# Determination of the biaxial strain in the (001) plane at which Al2GaN3 (Cmc2_1) attains a specified volume per atom

At which biaxial strain in the (001) plane does the volume per atom of Al2GaN3 (Cmc2_1) come to 11.020 Å³, to within 0.020 Å³? This is answered here by MACE-MPA-0 calculations using MACE 0.3.16. The available settings are restricted to -2.4, -1.6, -0.8 and 0 %.

Starting at -2.4 %, the calculation yields 10.602 Å³. Because stretching a crystal usually gives it more volume, a value that is too low indicates on which side the search should continue. Accordingly, -0.8 % is tried next, and 10.878 Å³ is obtained.

From a straight line through the two latest points, the target is expected at about +0.02 %. A run at 0 %, the nearest possible setting, gives 11.015 Å³. The tolerance is met, and no further runs are needed. In all, three runs were made.

In the table below, each run is given in the order in which it was performed.

```
strain (%),volume per atom (Å³)
-2.4,10.602
-0.8,10.878
0,11.015
```